Which of 10 crystals of space group Pn-3m has a density of 1.99 g/cm³, within 0.20 g/cm³? To find out, the density is calculated with PET-OMat-S in UPET, one candidate at a time. The mean atomic mass of all candidates is already available and is shown below.

| candidate | mean atomic mass (u) |
|---|---|
| Zn3P2 | 51.62 |
| Hg2O | 139.06 |
| Co2Si3Ge | 45.79 |
| Mg3As2 | 44.55 |
| Mg3ZnSi2 | 32.41 |
| Cd3As2 | 97.41 |
| Mg3P2 | 26.97 |
| Cu2Se | 68.69 |
| Mg3Sb2 | 63.29 |
| Ag2O3 | 52.75 |

For crystals of space group Pn-3m, previous calculations show that those with a higher mean atomic mass usually also have a higher density, and the search makes use of this trend.

1. To start with, Cd3As2 is calculated and gives 5.95 g/cm³.
2. Being too high, the result points towards a lower mean atomic mass, so Mg3ZnSi2 is tried next. Its mean atomic mass is 32.41 u, and it yields 2.64 g/cm³.
3. Since the value is above the target, the search moves to a crystal with a lower mean atomic mass, namely Mg3P2 (26.97 u), which gives 2.05 g/cm³.

That is within the tolerance, so this crystal is the one the search was looking for, found after three runs.